**Searching crystals of space group I4/mmm that contain oxygen for a chosen density**

Here the question is which of 8 crystals of space group I4/mmm that contain oxygen reaches a density of 8.9 g/cm³, within 0.2 g/cm³. We answer it by calculating one candidate after another with PBEsol in CP2K. For every candidate, the mean atomic mass is available beforehand and appears in the table below.

<table>
<tr><th>candidate</th><th>mean atomic mass (u)</th></tr>
<tr><td>Sr2HfO4</td><td>59.68</td></tr>
<tr><td>Sr2Ti2P2OF2</td><td>42.99</td></tr>
<tr><td>Ca2GeO4</td><td>30.97</td></tr>
<tr><td>Sr2ZrO4</td><td>47.21</td></tr>
<tr><td>Y2Ti2S2O5</td><td>37.97</td></tr>
<tr><td>Bi2SeO2</td><td>105.79</td></tr>
<tr><td>Zr2Pb3O7</td><td>76.34</td></tr>
<tr><td>Sr2TiO4</td><td>41.01</td></tr>
</table>

Among crystals of space group I4/mmm that contain oxygen, a higher mean atomic mass mostly goes with a higher density, as earlier results show. The search uses this to pick candidates.

First in line is Ca2GeO4, with a calculated density of 4.3 g/cm³. The result falls short of the target. We turn to a crystal with a higher mean atomic mass, Zr2Pb3O7 with 76.34 u, and obtain 8.3 g/cm³. Too low, so we pick a crystal with a higher mean atomic mass. The choice is Bi2SeO2, at 105.79 u, which gives 9.2 g/cm³. The search finds no crystal that meets the target. Its rule and the data collected so far limit the mean atomic mass of the wanted crystal to the range from 76.34 u to 105.79 u, but the list of untried candidates contains none in that range. Bi2SeO2 gives the nearest value, 9.2 g/cm³.